Volume per atom of Ag3AsSe3 (R3c) as a function of pressure

The aim was to find the pressure that brings the volume per atom of Ag3AsSe3 (R3c) to 21.01 Å³, within 0.20 Å³. I calculated it with PET-MAD-S 1.6 in UPET. My runs can be set up at 0, 1.5, 3, 4.5 and 6 GPa and nowhere else.

A first calculation at 0 GPa gives 23.95 Å³. So far the value is too high. Since pressure lowers the volume per atom, I moved to 3 GPa, which gives 21.78 Å³. A straight line through the two latest runs points to about 4.1 GPa. The nearest available setting is 4.5 GPa, where I obtained 21.04 Å³. I stopped here: 4.5 GPa gives 21.04 Å³, which meets the target.